The search covers 9 films that contain selenium, looking for an ionisation energy of 4.861 eV give or take 0.060 eV. Each candidate is calculated in turn, with PBE in VASP. From earlier calculations, the candidates have the following values of band gap.

| candidate | crystal structure | film | band gap (eV) |
|---|---|---|---|
| Mg3HgSeS3(11-20) | P3m1 | 4.1 Å | 2.603 |
| Zn3CdHg2Se6(010) | Cm | 6.3 Å | 1.260 |
| Sb4Te3Se3(110) | C2/m | 7.0 Å | 0.844 |
| NaSbSeS(11-20) | R3m | 4.1 Å | 1.860 |
| MgHgTeSe(11-20) | R3m | 6.7 Å | 1.375 |
| GeSe2(110) | I-42d | 15.0 Å | 1.408 |
| Cd5Te4Se(010) | R3m | 9.3 Å | 1.331 |
| CdHg4TeSe4(010) | Imm2 | 9.0 Å | 0.569 |
| Ge2Sn2Te3Se(010) | Cm | 4.3 Å | 0.730 |

Among films that contain selenium, a larger band gap has mostly gone with a higher ionisation energy in earlier results. The search uses this as a guide, within films that contain selenium.

1. MgHgTeSe(11-20) is calculated first and gives 5.367 eV.
2. Above the target, so the search moves to a smaller band gap. Ge2Sn2Te3Se(010), with 0.730 eV, gives 4.625 eV.
3. Joining the last two points with a straight line gives a band gap near 0.935 eV. Sb4Te3Se3(110), with 0.844 eV, is nearest among the rest and gives 5.002 eV.

The search has come to an end with no match for 4.861 eV. Judging by the results and the rule behind the search, the band gap ought to be between 0.730 eV and 0.844 eV. None of the untried candidates sits in that band. Of those tried, Sb4Te3Se3(110) was nearest, with 5.002 eV.